**Which biaxial strain in the (001) plane gives TaWN2 (Pmm2) the in-plane stress we want?**

Using PBE in the unnamed code, I look for the biaxial strain in the (001) plane at which the in-plane stress of TaWN2 (Pmm2) equals -12.93 GPa, within 1.00 GPa. Runs are available at -1.5, -0.75, +0.75 and +1.5 % and at no other setting.

I begin with -0.75 %, which yields -6.00 GPa.
The value so far is too high. Since more stretching needs more tensile stress, I know which side to search on, and I try -1.5 % next. It gives -12.26 GPa.
Close enough: the search finishes here, after two runs in total.